A target volume per atom among crystals of space group R-3 that contain oxygen

This exercise looks for a volume per atom of 13.3 Å³, within 0.2 Å³, among 13 crystals of space group R-3 that contain oxygen. Candidates are run one after the other with r2SCAN in the unnamed code. Each candidate's mean atomic mass is already available. The table lists it.

| candidate | mean atomic mass (u) |
|---|---|
| MgHfO3 | 50.2 |
| ZnSiO3 | 28.3 |
| CrFeO3 | 31.2 |
| TiFeO3 | 30.3 |
| Ba2SrRuO6 | 55.9 |
| CdTiO3 | 41.7 |
| AgBiO3 | 73.0 |
| NaNbO3 | 32.8 |
| InCuC2O6 | 29.8 |
| ZrCdO3 | 50.3 |
| MgTiO3 | 24.0 |
| MgZrO3 | 32.7 |
| La2MnNiO6 | 48.7 |

The search is guided by earlier results for crystals of space group R-3 that contain oxygen: where the mean atomic mass is higher, the volume per atom is mostly larger too. We start with InCuC2O6 and obtain a volume per atom of 10.4 Å³. The value is too low. ZrCdO3, with a higher mean atomic mass of 50.3 u, comes next and gives 13.3 Å³. The result matches the target of 13.3 Å³, so this is the crystal sought. The search ends after two runs.